Finding the share of Ba replaced by Ca that gives BaTaO3 (cubic perovskite) a chosen lattice parameter a

The question is which share of Ba replaced by Ca brings the lattice parameter a of BaTaO3 (cubic perovskite) to 5.63 Å, within 0.01 Å. Runs with PBEsol in VASP 6.6.1 are used to find it. The calculations are available only at the following settings: 0, 33.3, 66.7 and 100 %.

The search begins at 33.3 %, which gives 5.74 Å. The result lies above the target. To find the direction, a second run follows at 66.7 %, giving 5.69 Å. The direction was correct, but the step was too short. At 100 %, the result is 5.63 Å. This result lies within the tolerance, so the search ends here.